Point defects in crystals that contain tin with a given maximum gap near the Fermi level

Which of 10 point defects in crystals that contain tin has a maximum gap near the Fermi level of 1.674 eV, within 0.100 eV? The maximum gap near the Fermi level is calculated for one candidate at a time with PBEsol in VASP 6.6.1. Earlier calculations provide the distance to the site's neighbours for every candidate, as shown below.

| candidate | crystal structure | defect | mean distance to neighbours (Å) |
|---|---|---|---|
| ZnAl4SnO8 | C2/m | 12.5% N | 1.9174 |
| BaSrCa2Sn2 | Pmn2_1 | Y-doped, cell of 24 atoms | 3.1139 |
| SiSn5C6 | P31m | N-doped, cell of 36 atoms | 2.1665 |
| SnS2 | I4_1/amd | As-doped, cell of 24 atoms | 2.7163 |
| GeSnO4 | P-42_1m | Bi-doped, cell of 24 atoms | 2.1659 |
| ZrMn2SnO6 | R3 | Bi-doped, cell of 40 atoms | 2.3201 |
| Mg2SiSnN4 | I-4 | Sb-doped, +3% biaxial strain in the (001) plane, cell of 32 atoms | 2.0352 |
| Hf2SiSnO8 | I-4m2 | Y-doped, cell of 24 atoms | 2.1493 |
| RbKSn2O3 | R-3m | Sb-doped, cell of 28 atoms | 1.9973 |
| Si2SnO6 | C2 | In-doped, cell of 36 atoms | 2.0254 |

For point defects in crystals that contain tin, earlier results indicate that the maximum gap near the Fermi level mostly falls as the distance to the site's neighbours rises: a larger distance to the site's neighbours usually means a smaller maximum gap near the Fermi level. This informs the selection.

The first candidate, Sb-doped RbKSn2O3, gives a maximum gap near the Fermi level of 0.823 eV. Too low, so the search turns to a smaller distance to the site's neighbours, choosing ZnAl4SnO8 with 12.5% N (1.9174 Å), which gives 1.710 eV. This meets the target of 1.674 eV within the tolerance, so the crystal is the one looked for.